This search targets a mean nearest-neighbour distance of 2.57 Å (within 0.01 Å) for SbAsI3Cl3 (single layer), varying the share of Cl replaced by Br. All runs use PBE in VASP 6.6.1. Runs can be performed at 0, 33.3, 50, 83.3 and 100 %, but not at any intermediate setting.

At 83.3 %, the first result is 2.62 Å. That is above the target. A second run, at 50 %, gives 2.57 Å and shows the direction. This is within the tolerance, so the search ends here after two runs.